Among 11 crystals of space group P1, we search for one with a band gap of 3.5 eV, within 0.2 eV, calculating each candidate in turn with LDA in VASP.

The mean atomic mass of every candidate is already known, as the table below lists.

| candidate | mean atomic mass (u) |
|---|---|
| TiSi16 | 29.2 |
| LiH21O11 | 6.2 |
| AlN | 20.5 |
| GaIn2SbAs2 | 95.2 |
| Si | 28.1 |
| H3C2ClF4 | 13.8 |
| H4CN2O | 7.5 |
| H | 1.0 |
| BN | 12.4 |
| Si16O | 27.4 |
| PtSn2 | 144.2 |

For crystals of space group P1, earlier results link the two properties in opposite directions: where the mean atomic mass is higher, the band gap is mostly smaller. That pattern steers the search.

The first candidate is H4CN2O, and its band gap comes out at 3.8 eV. Too high. We turn to BN, whose mean atomic mass is higher at 12.4 u, and obtain 3.5 eV. The result meets the target of 3.5 eV, so this crystal is the answer.